# Searching over the strain along [1-100] under uniaxial stress for a wanted density of states near the Fermi level of ReMoSeS3 (P3m1)

For ReMoSeS3 (P3m1), we want to find the strain along [1-100] under uniaxial stress at which the density of states near the Fermi level comes to 0.36 states/eV per atom, within 0.01 states/eV per atom. We answer this with calculations using rev-vdW-DF2 in CP2K. These calculations did not relax the structures themselves. The structures had already been relaxed with PBE+D3(BJ). Before we look for an answer, keep in mind that calculations can only be run at a fixed set of settings, namely -3, -1.5, 0, +1.5 and +3 %.

The first run, at 0 %, gives 0.41 states/eV per atom. This is too high. From one run alone we cannot tell which way to move, so a second run is made at +3 %. It gives 0.49 states/eV per atom. The last two runs define a straight line, and that line reaches the target near -1.9 %. The closest setting on offer is -1.5 %. It gives 0.38 states/eV per atom. A straight line through the last two runs reaches the target at about -2.3 %. The nearest setting available is -3 %, and it gives 0.35 states/eV per atom. Because this is within the tolerance, the search is finished after four runs.